## Locating a desired value of minimum direct gap among crystals that contain magnesium

The question is which of 14 crystals that contain magnesium has a minimum direct gap of 2.82 eV, within 0.20 eV. The minimum direct gap is calculated with TASK in GPAW, one candidate at a time. All calculations start from geometries that had been relaxed with r2SCAN. The table below gives the known mean atomic mass of every candidate.

| candidate | mean atomic mass (u) |
|---|---|
| MgSe (rock salt) | 51.64 |
| MgZn2Se2S (Imm2) | 57.51 |
| Mg2SiGeN4 (I-4) | 25.67 |
| MgHgSn2As4 (I-4) | 95.25 |
| MgCdGeSnO6 (R3) | 42.40 |
| Na2Mg2SbP (P4mm) | 41.22 |
| MgS (P4_2/mnm) | 28.18 |
| MgHg3Se4 (Pm) | 117.74 |
| RbMgSb (P4/nmm) | 77.18 |
| MgC2 (rutile) | 16.11 |
| MgGeO2 (R-3m) | 32.23 |
| MgAg2SnTe4 (I-42m) | 108.64 |
| Mg4Te3Se (P-4m2) | 69.87 |
| LiMg2InS4 (I-42m) | 37.33 |

In earlier results for crystals that contain magnesium, the minimum direct gap mostly falls as the mean atomic mass rises, and this relation guided which candidate came next.

Starting with Na2Mg2SbP, the calculation gives a minimum direct gap of 2.40 eV.

As the value is below the target, MgGeO2 is chosen next for its lower mean atomic mass of 32.23 u, and it gives 2.62 eV.

Its result meets the target of 2.82 eV within the tolerance, which identifies it as the crystal sought.